This page records a search among 10 crystals of space group R3m that contain nitrogen for an elastic constant C13 of 103 GPa (tolerance 2 GPa). Calculations were done one by one with MACE-MPA-0 in MACE.

I collected the formation energy of the candidates from earlier calculations in this table:

```
candidate	formation energy (eV/atom)
AlGa7P6N2	-0.36
Ga8As4P3N	-0.30
ZrVSiN	-0.77
Al2Ga3As4N	-0.26
Al4AsP2N	-0.56
InBAsN	-0.05
Al8P7N	-0.62
CuTeCN	0.24
Ga5As2P2N	-0.26
Al4Ga4As3PN4	-0.36
```

For crystals of space group R3m that contain nitrogen, earlier results point to a pattern: a higher formation energy usually comes with a lower elastic constant C13. That is what I went by here.

1. For AlGa7P6N2, the first one I calculated, the elastic constant C13 is 52 GPa.
2. Since the result is below the target, I picked ZrVSiN, with a lower formation energy of -0.77 eV/atom. Its result is 113 GPa.
3. Linear estimate: formation energy of about -0.70 eV/atom. Nearest candidate left: Al8P7N (-0.62 eV/atom), result 59 GPa.

After three runs, the search ends without a match. Going by the results so far and the rule I used to pick candidates, the crystal I am after should have a formation energy between -0.77 eV/atom and -0.62 eV/atom, but none of the untried candidates falls in that range. The closest I got was ZrVSiN, at 113 GPa.